To determine the biaxial strain in the (0001) plane at which Ga2AsP (R3m) attains a band gap of 0.842 eV, within 0.020 eV, a series of PBEsol calculations was carried out in VASP. Only the settings -1, 0, +1 and +2 % can be examined, as the runs are restricted to these values.

The value obtained at 0 %, the starting point, is 0.955 eV. The result lies above the target. To find out which way to go, a further run at -1 % was performed, which gives 1.037 eV.

From the last two runs, a linear estimate puts the target at roughly +1.4 %. The closest setting that can be used is +1 %, where the value is 0.854 eV. This is close enough to the target of 0.842 eV, and the search ended after three runs.

In the table below, the runs described above appear in the sequence in which they were performed.

```
strain (%)	band gap (eV)
0	0.955
-1	1.037
1	0.854
```